## Selecting from crystals that contain magnesium by their band gaps

This section searches 10 crystals that contain magnesium for a crystal with a band gap of 1.9 eV, to within 0.2 eV. Each candidate in turn is calculated in FLEUR with WC. For the structures themselves, a prior relaxation with PBE was used.

The table below lists the mean atomic mass of each candidate, which is already known.

```
candidate      structure  mean atomic mass (u)
Mg2ZnO3             C2/m                    27
MgCd3SeS3           P3m1                    67
MgZn2SeS2           P3m1                    50
MgTi11Si8           P4/m                    39
MgZnF4              Cmmm                    28
MgZnO2              C2/m                    30
LiMgSb      half-Heusler                    51
SrMg           CsCl type                    56
MgSn3Pb2S6        P4/mmm                    82
MgO            rock salt                    20
```

Among crystals that contain magnesium, a higher mean atomic mass has mostly gone together with a smaller band gap in earlier results, and the search makes use of this.

The first candidate is MgZnF4, whose band gap comes out at 4.8 eV. With the last value too high, SrMg is taken next, as its mean atomic mass (56 u) is higher. The calculation yields 0.0 eV. A straight line through the last two results puts the target at a mean atomic mass of about 45 u. Of the crystals left, MgZn2SeS2 comes nearest, at 50 u, and gives 1.4 eV. This is too low, so a crystal with a lower mean atomic mass comes next: MgTi11Si8, with 39 u. It gives 0.0 eV. With MgTi11Si8, the result departs from the target rather than approaching it. This shows that the mean atomic mass is not all that matters, and the search continues. Being too low, the value points to a lower mean atomic mass. Accordingly, MgZnO2 (30 u) is calculated next, giving 2.0 eV. Since this falls within the tolerance, the search is complete and this crystal is the answer.